The aim is to find the biaxial strain in the (110) plane at which the volume per atom of GaMoAs (I4mm) equals 14.554 Å³ to within 0.040 Å³. Calculations were performed with PBEsol in GPAW 26.7.0. The computed settings are restricted to -1.6, -0.8, 0, +0.8 and +1.6 %.

At +0.8 %, the first calculation yields 15.161 Å³. Because stretching a crystal usually gives it more volume and the present value is too high, setting −0.8 % was taken next. It gave 14.773 Å³. A straight line through the last two runs reaches the target at about −1.70 %. The nearest available setting is −1.6 %, which gives 14.581 Å³. With this result inside the tolerance, the search is complete. It required three runs.

Table of all runs, in order of execution:

| strain (%) | volume per atom (Å³) |
|---|---|
| 0.8 | 15.161 |
| −0.8 | 14.773 |
| −1.6 | 14.581 |